Calculations with PET-OMAD-S in UPET 0.3.1 are used to find the biaxial strain in the (010) plane at which the volume per atom of Ge3Se4O2 (P1) comes to 22.3 Å³, allowing a deviation of 0.1 Å³. The available settings are restricted to -2.4, -1.2, 0, +1.2 and +2.4 %, and no intermediate values can be computed.

A first calculation at 0 % yields 22.6 Å³. The next run uses -1.2 % and gives 22.3 Å³. This setting was chosen because the value so far was too high, and stretching a crystal usually gives it more volume. This value lies within the tolerance, so no further runs are needed.